The search covers 11 crystals of space group P-3m1 that contain oxygen. Target: a shear modulus of 71 GPa, tolerance 2 GPa. Each candidate is calculated separately with SevenNet-0 in SevenNet.

For each candidate, formation energy is already available from earlier calculations:

```
candidate    formation energy (eV/atom)
Ba3NbSn2O9                       -2.431
ScInCu2O4                        -1.791
Nb2SnO6                          -2.144
GaInCu2O4                        -1.221
Ce2YO3                           -2.905
ScGaCu2O4                        -1.860
LaAl2BiO6                        -2.541
La3TiAl2O9                       -3.290
Rb2Al2Bi2O7                      -2.063
ScAlCu2O4                        -2.193
ScAlIn2O4                        -2.231
```

Among crystals of space group P-3m1 that contain oxygen, formation energy and shear modulus mostly move in opposite directions in earlier results: a higher formation energy goes with a lower shear modulus. The search uses this.

ScGaCu2O4 is calculated first. Its shear modulus is 38 GPa.

The result is below the target, so the next candidate has a lower formation energy: Ce2YO3, at -2.905 eV/atom. It gives 61 GPa.

Since the value falls short of the target, La3TiAl2O9 is chosen next for its lower formation energy of -3.290 eV/atom. Result: 71 GPa.

Result accepted: La3TiAl2O9, with 71 GPa. This meets the target of 71 GPa after three runs.